This section determines, by LDA calculations in VASP, the strain along [11-20] under uniaxial stress for which the minimum direct gap of Bi2S3 (R-3m) is 0.435 eV, within 0.004 eV. Structural relaxation preceded these calculations and was performed with PBE+D3(BJ). The admissible settings for a run are limited to -2, -1, 0, +1 and +2 %.

The initial run is made at -1 % and gives 0.424 eV. The result falls short of the target, but one run does not indicate the direction of change. A second run at +1 % gives 0.383 eV. The straight line through the two most recent points crosses the target at about -1.5 %. A run at -2 %, the nearest available setting, gives 0.435 eV. The target of 0.435 eV is reached at -2 %, with a value of 0.435 eV. This completes the search after three runs.